**Minimum direct gap of NaO (Immm) as a function of biaxial strain in the (010) plane**

Sought here is the biaxial strain in the (010) plane at which NaO (Immm) attains a minimum direct gap of 2.097 eV, within 0.004 eV, as calculated with PBE in VASP 6.6.1. At present, runs can be set up at -3.6, -2.4, -1.2 and 0 % only.

A first run at 0 % results in 2.116 eV.
A value that is too high, from a first run at an extreme setting, leaves settings on one side only. Next in line was -1.2 %, which gave 2.096 eV.
That is close enough to 2.097 eV, so the search stops after two runs.